Selecting from crystals that contain beryllium by band gap

Candidates from 10 crystals that contain beryllium are calculated one by one with BEEF-vdW in VASP until one has a band gap of 3.60 eV within 0.07 eV.

The table lists the volume per atom of each candidate from previous calculations.

| candidate | structure | volume per atom (Å³) |
|---|---|---|
| MgBeGe2As4 | I-4 | 23.185 |
| MgBePb2As4 | I-4 | 27.408 |
| BeTe | zinc blende | 23.001 |
| NaBeAs | P6_3/mmc | 19.156 |
| NaBeP | P6_3/mmc | 17.226 |
| BeS | P4_2/mnm | 15.229 |
| NaBeBi | P6_3/mmc | 25.533 |
| ZnBeGe2N4 | I-4 | 10.627 |
| NaBeSb | P6_3/mmc | 23.591 |
| MgBeSi2As4 | I-4 | 21.850 |

The choice uses the trend found earlier for crystals that contain beryllium: a larger volume per atom mostly comes with a smaller band gap. For the first candidate, BeTe, the band gap is 2.18 eV. The value falls short of the target, so BeS, with a smaller volume per atom of 15.229 Å³, comes next and gives 3.59 eV. This crystal matches the target of 3.60 eV within tolerance and is the one sought, found after two runs.